# Searching films that contain tellurium for a target electron affinity

Which of 13 films that contain tellurium has an electron affinity of 3.97 eV, within 0.04 eV? We calculate the electron affinity one candidate at a time with LDA in PySCF. The geometries used here come from an earlier relaxation with PBEsol.

From earlier calculations we already know the band gap of each candidate:

```
candidate          crystal structure                     film  band gap (eV)
Li2Te(111)              antifluorite                   14.9 Å          3.024
Hg2Pb3Te5(11-20)                   –  11 Å, Hg at the surface          0.168
Pb2TeS(110)                   P4/mmm                   12.6 Å          0.479
CdTe(10-10)                 wurtzite                   15.9 Å          1.110
SnPb4Te4Se(11-20)                R3m                    9.1 Å          0.704
CdHgTeS(11-20)                   R3m                    6.6 Å          0.968
SnPbTeSe(11-20)                  R3m                    6.6 Å          0.325
GeSn4Te2S3(010)                  R3m                    4.2 Å          1.041
LaSbTe(101)                   P4/nmm                    7.9 Å          0.266
Ge2Sb2Te5(010)                    Cm                    6.0 Å          0.478
PbTe(110)                  rock salt                   11.4 Å          0.184
ZnSnTeC(11-20)                   R3m                    3.8 Å          0.673
Ge2SnTe2Se(010)                   Cm                    6.3 Å          0.309
```

For films that contain tellurium, earlier results suggest a simple guide: a larger band gap usually comes with a smaller electron affinity.

The first candidate is LaSbTe(101), with an electron affinity of 4.94 eV. That is too high, so the next candidate should have a larger band gap: CdTe(10-10), with 1.110 eV. It gives 4.00 eV. That lies close enough to 3.97 eV, so this is the crystal the search was meant to find.